At which biaxial strain in the (001) plane does the volume per atom of Ta2NbAsO10 (Amm2) reach 16.5 Å³, within 0.1 Å³? Calculations with PET-OMat-S+D3(BJ) in UPET answer this. Runs can be performed at -1.5, 0, +1.5 and +3 % and at no other setting.

Starting at 0 % gives 16.2 Å³.
Because stretching a crystal usually gives it more volume, a value that is too low calls for a move to +3 %. That setting gives 16.9 Å³.
By a straight line through the last two results, the target lies at about +1.3 %. Run at the nearest setting, +1.5 %: 16.5 Å³.
The result is within the tolerance, so the search stops here, after three runs.